## Searching crystals of three elements for a target mean nearest-neighbour distance

Here we go through 11 crystals of three elements, calculating the mean nearest-neighbour distance of one at a time with PBE in GPAW, until one reaches 2.985 Å within 0.040 Å.

The known mean atomic mass of each candidate is given in the following table.

```
candidate  structure  mean atomic mass (u)
TiCr2Sn6        C222                  96.0
BaPtSb         P-6m2                 151.4
Li2VS2         P-4m2                  25.8
ZnCd4Te5        Imm2                 115.3
GaAlAs2         Ima2                  61.6
B2PN              Cm                  16.7
YAl3N4         Pm-3m                  28.2
SrTiO3          P3m1                  36.7
Ag2AuBi        F-43m                 155.4
TaWSi4          C2/m                  79.5
Sc2AlN3         Immm                  26.5
```

Earlier results for crystals of three elements show that those with a higher mean atomic mass mostly have a larger mean nearest-neighbour distance. This guides the choice of candidates.

Our first choice is YAl3N4, with a result of 2.192 Å.

We need a higher value, so we choose ZnCd4Te5 with its higher mean atomic mass of 115.3 u. It gives 2.782 Å.

A linear estimate from the last two results places the target near a mean atomic mass of 145.3 u. The closest remaining candidate is BaPtSb, with 151.4 u. It gives 2.983 Å.

This crystal meets the target of 2.985 Å, so the search stops after three runs.